**Locating the wanted bulk modulus among crystals that contain carbon**

Which of 11 crystals that contain carbon has a bulk modulus of 119 GPa, within 7 GPa? Candidates are calculated one at a time with MACE-MPA-0 in MACE.

Each candidate's formation energy, as obtained in earlier calculations, is given here.

| candidate | formation energy (eV/atom) |
|---|---|
| Ta3NbC4 (P-6m2) | -0.46 |
| Si2GeC3 (P3m1) | -0.04 |
| Ta3VC2 (P6_3/mmc) | -0.43 |
| Ga3RuC4 (Immm) | 0.68 |
| Si7Ge3C4 (Imm2) | 0.19 |
| Zr3C2N (P6_322) | -1.09 |
| Si5SnC6 (Pm) | -0.04 |
| Hf4CS2N (P312) | -1.48 |
| Hf5CN4 (R-3m) | -1.68 |
| NbVSiC (R3m) | -0.47 |
| HfNbCN (P4/mmm) | -1.20 |

Among crystals that contain carbon, earlier results show that a higher formation energy mostly goes with a lower bulk modulus. This guides the choice of candidates. First, Hf5CN4 is calculated. Its bulk modulus is 274 GPa. Too high. A candidate with a higher formation energy is next, Si2GeC3 (-0.04 eV/atom), which gives 194 GPa. To lower the result, Ga3RuC4 is tried, with a higher formation energy of 0.68 eV/atom. It gives 110 GPa. Next, with a lower formation energy: Si7Ge3C4 (0.19 eV/atom), giving 122 GPa. This crystal is the one sought, and the search ends.